**Looking through crystals of space group I4/mmm that contain oxygen for the target elastic constant C44**

Task: among 10 crystals of space group I4/mmm that contain oxygen, locate one whose elastic constant C44 lies within 2 GPa of 45 GPa. Each candidate gets its own SevenNet-0 calculation in SevenNet 0.13.0.

The mean nearest-neighbour distances of the candidates come from earlier calculations and are listed below.

```
candidate   mean nearest-neighbour distance (Å)
Mg6CdO7                                   2.103
Ca2ZnCl2O2                                2.350
Mg6ZnO7                                   2.124
Sr4As2O                                   2.760
Sr4P2O                                    2.697
Hf2TiP2O                                  2.328
Li3SbO4                                   2.033
Mg6HgO7                                   2.097
Ce2InO2                                   2.569
Zr2NbO6                                   2.201
```

Within crystals of space group I4/mmm that contain oxygen, earlier results show that a larger mean nearest-neighbour distance mostly means a lower elastic constant C44. The search relies on this rule for these crystals only.

First candidate: Ca2ZnCl2O2. Its elastic constant C44 comes out at 25 GPa. Too low. We pick Mg6ZnO7 with a smaller mean nearest-neighbour distance of 2.124 Å and obtain 99 GPa. We fit a straight line to the last two results and find a mean nearest-neighbour distance of about 2.289 Å. Among the rest, Hf2TiP2O (2.328 Å) is nearest. It gives 45 GPa. This crystal fits 45 GPa, so the search closes after three runs.